This memo describes a search among 10 crystals that contain indium for one with a band gap of 1.281 eV, within 0.070 eV. Candidates are calculated one by one with LDA in CP2K. The geometries were taken from an earlier relaxation with PBEsol.

Known values of the mean atomic mass for the candidates are as follows.

\begin{tabular}{lr}
\hline
candidate & mean atomic mass (u) \\
\hline
TiIn3O6 (R3) & 49 \\
AlGa2In3AsN5 (P3m1) & 55 \\
GaInSb2 (R3m) & 107 \\
Sc3Al2InN6 (Cm) & 32 \\
AlInO3 (R3c) & 38 \\
Ga5InN6 (Cm) & 46 \\
Y6ScInN8 (R-3m) & 50 \\
Al2In4Sb2PN3 (Pm) & 69 \\
Ga2InN3 (P3m1) & 49 \\
Ga2InN3 (Cmc2\_1) & 49 \\
\hline
\end{tabular}

The selection relies on a trend seen in earlier results for crystals that contain indium: those with a higher mean atomic mass mostly have a smaller band gap. The initial candidate is TiIn3O6, which gives 0.000 eV. With the result too low, a candidate with a lower mean atomic mass is selected, namely AlInO3 at 38 u. It yields 2.351 eV. From a straight line through the previous two results, the target should lie at a mean atomic mass of about 43 u. The nearest remaining crystal, Ga5InN6 at 46 u, gives 1.270 eV. This crystal matches the target of 1.281 eV within the tolerance. The search ends after three runs.